# Screening crystals of four elements for a target mean nearest-neighbour distance

The question is which of 12 crystals of four elements has a mean nearest-neighbour distance of 2.558 Å, within 0.030 Å. I calculate the mean nearest-neighbour distance with r2SCAN in VASP 6.6.1, one candidate at a time. The mean atomic mass is already known for every candidate and is listed below.

<table>
<tr><th>candidate</th><th>structure</th><th>mean atomic mass (u)</th></tr>
<tr><td>Ni3Pd2RuSi3</td><td>Amm2</td><td>63.8</td></tr>
<tr><td>ZnBeHgTe3</td><td>Cm</td><td>109.6</td></tr>
<tr><td>CsLaBi2O7</td><td>P4/mmm</td><td>72.9</td></tr>
<tr><td>Ca2WTeO8</td><td>I-4</td><td>43.3</td></tr>
<tr><td>Hf2TiCN2</td><td>I4/mmm</td><td>74.1</td></tr>
<tr><td>LaLuSc2O6</td><td>P-3m1</td><td>50.0</td></tr>
<tr><td>YScAlN3</td><td>Amm2</td><td>33.8</td></tr>
<tr><td>CsIn2MoF6</td><td>Fm-3m</td><td>57.2</td></tr>
<tr><td>TiNbAl2Ru4</td><td>R-3m</td><td>74.9</td></tr>
<tr><td>GaIn2SbAs2</td><td>Cm</td><td>95.2</td></tr>
<tr><td>Ba2MnCoO6</td><td>P-3m1</td><td>48.5</td></tr>
<tr><td>LiTi2AlO6</td><td>Pmm2</td><td>22.6</td></tr>
</table>

For crystals of four elements, earlier results link a higher mean atomic mass to a larger mean nearest-neighbour distance in most cases. That guided which candidate I took.

For Ca2WTeO8, the first candidate, I get 1.920 Å. The value lies below the target, which points to a higher mean atomic mass. The next candidate is GaIn2SbAs2, with 95.2 u, and it yields 2.566 Å. This is the crystal I was looking for, so the search ends here.